Task: find the share of Cu replaced by Ag at which AlNiCu3 (Cm) has a lattice parameter c of 10.78 Å, within 0.05 Å. The runs use r2SCAN in VASP 6.6.1. The choice of setting is limited to 0, 33.3, 50, 83.3 and 100 %.

At 0 %, the first run gives 10.31 Å. The first value was too low, and it came from an end setting. Only one direction is open. The next run uses 33.3 % and gives 10.61 Å.

From the last two runs, a straight line puts the target at about 52 %. The nearest setting is 50 %. There we get 10.80 Å. This meets the target 10.78 Å. No further runs are needed.